### Identification of a crystal with a specified formation energy among crystals that contain germanium

A crystal with a formation energy of -1.46 eV/atom, within a tolerance of 0.10 eV/atom, is sought among 11 crystals that contain germanium. Calculations are performed one crystal at a time, with PBE in ABINIT.

The table below lists the volume per atom of the candidates, as determined in earlier calculations.

| candidate | structure | volume per atom (Å³) |
|---|---|---|
| SiGe7 | P3m1 | 23.4 |
| Hf3GeO8 | P-43m | 10.8 |
| YCd2Ge2 | P-3m1 | 23.7 |
| MgZnSiGeO6 | R3 | 9.7 |
| Mg2HfGeO6 | R3 | 10.8 |
| Ti2PdPtSiGe | Pmm2 | 17.4 |
| GeC2O6 | C222 | 10.7 |
| ZrGeO4 | Cmmm | 11.4 |
| HfGe2SnO8 | C222 | 12.5 |
| SiGe | zinc blende | 21.9 |
| Si3GeO8 | Immm | 8.4 |

Earlier results for crystals that contain germanium show that those with a larger volume per atom mostly have a higher formation energy. This is used to guide the choice of candidates.

Starting with YCd2Ge2, a value of -0.31 eV/atom was obtained. Since the value was above the target, Ti2PdPtSiGe was tried next, with a smaller volume per atom of 17.4 Å³. The result was -0.77 eV/atom. As the last result is too high, HfGe2SnO8, with a smaller volume per atom (12.5 Å³), was calculated next and gave -1.95 eV/atom. After three runs, the search was concluded. According to the guiding rule and the values computed so far, a suitable crystal would be expected to have a volume per atom in the range from 12.5 Å³ to 17.4 Å³. None of the remaining candidates lies in this range. Of the crystals examined, HfGe2SnO8 came closest, with -1.95 eV/atom.